### A worked search: product of resistivity and mean free path across crystals of space group Imma

We have 10 crystals of space group Imma and want one whose product of resistivity and mean free path is 24.255 ×10⁻¹⁶ Ω m², give or take 0.500 ×10⁻¹⁶ Ω m². The product of resistivity and mean free path is calculated with VASP at the PBEsol level, one crystal at a time.

The table below lists the volume per atom of each candidate, taken from earlier calculations.

```
candidate	volume per atom (Å³)
TiAlCu	14.2
AlCuW	13.2
BaIn2	31.1
AlCuMo	13.3
LaIn2	27.3
WMoN	12.0
TaAlCu	14.2
VMoN	11.0
TiIn	18.8
TiMoN	11.8
```

Among crystals of space group Imma, a larger volume per atom has mostly gone with a larger product of resistivity and mean free path in earlier results, and this helps us decide what to try next. We begin with TaAlCu, which gives a product of resistivity and mean free path of 15.461 ×10⁻¹⁶ Ω m². Too low. Following the rule of thumb, we move to a larger volume per atom and try TiIn (18.8 Å³), which gives 19.051 ×10⁻¹⁶ Ω m². A linear estimate from the last two results suggests a volume per atom of about 25.5 Å³. Among those left, LaIn2 is nearest at 27.3 Å³. Its result is 23.920 ×10⁻¹⁶ Ω m². This is within the tolerance, so this crystal is the one we were looking for.